Calculations with PBE in VASP 6.6.1 were made for one candidate after another, to find among 11 films with (110) faces that contain magnesium one with a work function of 3.5 eV within 0.1 eV. Before the search, the mean nearest-neighbour distance of each candidate was known from earlier calculations. The values were these.

\begin{tabular}{lrrr}
\hline
candidate & crystal structure & film & mean nearest-neighbour distance (Å) \\
\hline
Mg2Sc3Ag5(110) & – & 12 Å, Mg at the surface & 2.903 \\
Li2MgCd(110) & Heusler & 9.5 Å & 2.913 \\
MgCuSn(110) & half-Heusler & 4.4 Å & 2.633 \\
Mg6Be4Si5(110) & – & 11 Å, Be at the surface & 2.522 \\
YMg(110) & CsCl type & 16.1 Å & 3.258 \\
MgAl2InCu2(110) & – & 9 Å, Mg at the surface & 2.541 \\
MgAu(110) & CsCl type & 18.7 Å & 2.839 \\
MgCd(110) & – & 8 Å, Cd at the surface & 2.980 \\
MgIn(110) & P4/mmm & 14.0 Å & 3.189 \\
Mg4CdPb(110) & – & 10 Å, Cd at the surface & 2.940 \\
MgAg2(110) & C2/m & 11.9 Å & 2.844 \\
\hline
\end{tabular}

Since earlier results for films with (110) faces that contain magnesium had mostly paired a larger mean nearest-neighbour distance with a smaller work function, this relation was used to pick the next candidate.

The search started with MgCd(110), for which the result was 3.8 eV. A result that high called for a larger mean nearest-neighbour distance. The next candidate, MgIn(110), with a mean nearest-neighbour distance of 3.189 Å, gave 3.9 eV. MgIn(110) did not follow the expected trend. Its result lay further from the target, showing that more than the mean nearest-neighbour distance mattered, and the search continued from there. Since the value was above the target, the search moved to a larger mean nearest-neighbour distance with YMg(110), at 3.258 Å, which gave 3.6 eV. This crystal was the one sought, and no further candidates were examined.